We look for a crystal with a band gap of 4.420 eV, allowing 0.200 eV. There are 12 candidates, all sheets that contain boron. The calculations use rev-vdW-DF2 in VASP, one candidate at a time.

The table below gives the mean nearest-neighbour distance for each candidate. The values come from earlier calculations.

| candidate | form | mean nearest-neighbour distance (Å) |
|---|---|---|
| BN | parallel, N over B | 1.4491 |
| B2TeC | turned 180°, B over B | 1.8009 |
| B2SeC | single layer | 1.7445 |
| AlB5N6 | 2 layers | 1.4886 |
| InB2N3 | 2 layers | 1.5678 |
| B2AsN | single layer | 1.6002 |
| BP | turned 180°, B over a hollow | 1.8521 |
| AlBCO | 2 layers | 1.7121 |
| BAs | single layer | 1.9559 |
| B2O3 | 2 layers | 1.3739 |
| BSb | turned 180°, Sb over a hollow | 2.0231 |
| B3P2N | single layer | 1.5959 |

Among sheets that contain boron, earlier results link mean nearest-neighbour distance and band gap. A larger mean nearest-neighbour distance mostly means a smaller band gap. We pick candidates on that basis.

We begin with BP and get 0.450 eV.

This is too low, so we need a smaller mean nearest-neighbour distance. B2O3 has 1.3739 Å. Its result is 4.939 eV.

A straight line through the last two results puts the target at a mean nearest-neighbour distance of about 1.4292 Å. Of those left, BN comes nearest, with 1.4491 Å. It gives 4.388 eV.

So this is the crystal we wanted. It meets 4.420 eV.